# Tuning the mean nearest-neighbour distance of BaCaAl7Ga (P2) through the biaxial strain in the (010) plane

For BaCaAl7Ga (P2), we look for the biaxial strain in the (010) plane that brings the mean nearest-neighbour distance to 2.8201 Å, allowing a tolerance of 0.0030 Å. Each run is a PBE calculation in GPAW 26.7.0. For this question, results are available only for -2, -1, 0, +1 and +2 %.

Our starting point is +2 %. There the result is 2.8327 Å. The result is too high. Physics helps with the next choice here: stretching a crystal usually moves its atoms apart. Following this, we move to +1 %, which gives 2.8208 Å. With this, the target of 2.8201 Å is met within the tolerance, and we stop.